Finding the strain along [11-20] under uniaxial stress that gives Zn5Te2S3 (R3m) a chosen volume per atom

At what strain along [11-20] under uniaxial stress does Zn5Te2S3 (R3m) reach a volume per atom of 22.309 Å³, to within 0.010 Å³? Calculations with PBEsol in Quantum ESPRESSO 7.5 answer this. Only the settings -3, -2, -1 and 0 % are available for runs.

Starting at 0 %, the result is 22.506 Å³. As stretching a crystal usually gives it more volume, and the result so far is too high, −1 % is tried next. It yields 22.408 Å³.

Drawing a straight line through the last two results puts the target at roughly −2.0 %. We therefore run at −2 %, the closest setting available, and get 22.305 Å³. That is close enough to the target of 22.309 Å³, and the search stops after three runs.